Among 11 crystals of space group P-3m1, we look for one whose band gap comes to 0.585 eV, with a tolerance of 0.030 eV. We compute the band gap candidate by candidate, using WC in GPAW. We first relax all structures with PBEsol and then carry out the calculations on them.

Before the search, we collect the known mean atomic mass of every candidate in a table.

\begin{tabular}{lr}
\hline
candidate & mean atomic mass (u) \\
\hline
CaBe2N2 & 17.22 \\
ZnBe2Cu3 & 45.67 \\
CaBe2Sb2 & 60.32 \\
CaBe2P2 & 24.01 \\
CaMg2Bi2 & 101.33 \\
Ba2NiPtSe6 & 100.23 \\
CaBe2As2 & 41.59 \\
La2ScTl9 & 180.18 \\
MnCdTe2 & 105.64 \\
MnCoTe2 & 92.27 \\
Sr2NiPtO6 & 52.50 \\
\hline
\end{tabular}

To choose the next candidate, I rely on earlier results for crystals of space group P-3m1: those with a higher mean atomic mass mostly have a smaller band gap.

1. The search opens with MnCoTe2, which gives 0.000 eV.
2. This is below the target, so we pick a crystal with a lower mean atomic mass next: ZnBe2Cu3, with a mean atomic mass of 45.67 u. It gives 0.000 eV.
3. The value falls short of the target. We therefore try CaBe2N2, which has a lower mean atomic mass of 17.22 u, and obtain 1.892 eV.
4. Drawing a straight line through the last two points, we find the target at a mean atomic mass of roughly 36.87 u. We choose CaBe2As2, whose mean atomic mass of 41.59 u lies closest, and obtain 0.568 eV.

This matches 0.585 eV within the tolerance, so the search ends here after four runs.